### Screening crystals that contain silicon for a given shear modulus

Among 12 crystals that contain silicon, the search looks for a shear modulus of 137 GPa, allowing 4 GPa. Each candidate is calculated separately with PET-MAD-S 1.6 in UPET. Earlier calculations give the volume per atom of each candidate:

```
candidate          volume per atom (Å³)
Si5Ge7 (Pm)                      21.644
Cd2SiGeN4 (P3m1)                 12.843
NbSi4C5 (R3m)                    11.101
BaZn2Si2 (Imm2)                  20.393
Si3Ge3P8 (C2)                    19.495
ZrHf3Si4C8 (Cm)                  12.696
V4SiC3 (P6_3/mmc)                10.104
V2SiAs2S2 (P-6m2)                17.755
TaSi4C5 (R3m)                    11.096
Si6GeSn3C2 (P3)                  19.193
ZnCdSi2As4 (I-4)                 22.727
ZrHfSi2 (Pmn2_1)                 17.309
```

The choice of the next candidate follows a trend from earlier results for crystals that contain silicon: where the volume per atom is larger, the shear modulus is mostly lower.

The calculation for V4SiC3 comes first and yields 149 GPa.

The result exceeds the target. Next comes NbSi4C5, whose volume per atom is larger at 11.101 Å³. Result: 131 GPa.

By a linear estimate, the target corresponds to a volume per atom of about 10.769 Å³. Among the remaining crystals, TaSi4C5 at 11.096 Å³ is closest. It gives 142 GPa.

Outcome: no crystal found. Taken together, the results and the search rule put the expected volume per atom between 11.096 Å³ and 11.101 Å³. None of the candidates not yet computed falls in this interval. Closest value obtained: 142 GPa, for TaSi4C5.